## Search over share of Ba replaced by Sr for the target volume per atom of Ba4Mg2P3Cl3 (C2/m)

The goal is the share of Ba replaced by Sr that brings the volume per atom of Ba4Mg2P3Cl3 (C2/m) to 31.3 Å³, with a tolerance of 0.2 Å³. The runs use PBEsol in VASP. Only the settings 0, 25, 50, 75 and 100 % are available for runs.

We start at 25 % and obtain 30.5 Å³.

The first result falls short of the target, but one point does not fix the direction. A run at 0 % gives 31.2 Å³. That is within the tolerance, which ends the search after two runs.